Dependence of the mean nearest-neighbour distance of Na2S (antifluorite) on share of S replaced by Se

This section determines the share of S replaced by Se at which the mean nearest-neighbour distance of Na2S (antifluorite) reaches 2.909 Å, within 0.010 Å, using PBEsol calculations in Quantum ESPRESSO. Calculations are available only at the settings 0, 25, 50, 75 and 100 %.

A first calculation at 75 % yields 2.878 Å.

As the value falls short of the target and the direction of change is not yet known, a further run at 100 % is made. It yields 2.936 Å. No setting in the available range achieves the target of 2.909 Å within the tolerance. The results for 75 % and 100 %, which are neighbours, lie on either side of it. The nearer of the two is 100 %, at 2.936 Å, and a straight line through both results crosses the target at approximately 88 %.